Aim: find which of 10 crystals of space group Pnma that contain oxygen reaches a minimum direct gap of 4.290 eV, give or take 0.100 eV. Method LDA, program SIESTA, one crystal at a time. Before these calculations I had relaxed all crystal structures with PBE.

The mean atomic mass of each candidate, known before the search:

```
candidate	mean atomic mass (u)
Na2O	20.66
CaSnO3	41.36
CaCO3	20.02
PbCO3	53.44
SrCO3	29.53
ScAlO3	23.99
MgCO3	16.86
CaZrO3	35.86
Cs3ClO	90.04
BaCO3	39.47
```

Earlier results for crystals of space group Pnma that contain oxygen show that those with a higher mean atomic mass mostly have a smaller minimum direct gap. I use this to choose the next candidate.

Run 1 is CaZrO3, giving 3.868 eV.

Too low. I switch to a lower mean atomic mass, choosing SrCO3 at 29.53 u: 4.359 eV.

That is the one. I stop here.